Search among crystals of three elements for a set mean nearest-neighbour distance

The task is to find a mean nearest-neighbour distance of 2.3695 Å, within 0.0200 Å, among 11 crystals of three elements. Candidates are calculated one at a time using PBEsol in GPAW 26.7.0.

For every candidate, the mean atomic mass is known beforehand and given below.

```
candidate         mean atomic mass (u)
Cu2AgPt (P2/m)                     108
Ge3SnS4 (C2/m)                      58
RuW3Mo2 (Amm2)                     141
LaPt2Sn (P4/mmm)                   162
CaCo2P2 (I4/mmm)                    44
HfNb3Si4 (Pmmn)                     71
AlIn2Sb3 (I-4m2)                   104
Cs4ZnCl6 (Im-3m)                    74
Au3SnSb (P2/m)                     166
ZrNiSi2 (Pmn2_1)                    52
Cs2GeSe3 (C2/m)                     96
```

Among crystals of three elements, a higher mean atomic mass has mostly gone with a larger mean nearest-neighbour distance in earlier results, and the search uses this as a guide.

The first result, for ZrNiSi2, is 2.4451 Å. To bring the value down, the next candidate has a lower mean atomic mass. This is CaCo2P2 at 44 u, giving 2.3661 Å. That meets the target of 2.3695 Å within the tolerance. The search ends here, after two runs.